## Finding the pressure at which SrAs2O6 (P-31m) reaches a target lattice parameter c

For SrAs2O6 (P-31m), which pressure brings the lattice parameter c to 5.18 Å? We accept a result within 0.01 Å. Calculations are done with LDA, using VASP 6.6.1. Runs are possible only at 0, 2, 4 and 8 GPa.

Starting at 0 GPa gives 5.36 Å.

We try 2 GPa next, because the value is too high and pressure usually shortens the lattice parameters. The run gives 5.31 Å.

Draw a straight line through the last two points. It hits the target near 7.2 GPa. The next run is at 8 GPa and gives 5.17 Å.

That is close enough to 5.18 Å. We stop here.

Below are all the runs from above. They appear in the order in which they were made.

```
pressure (GPa)	c (Å)
0	5.36
2	5.31
8	5.17
```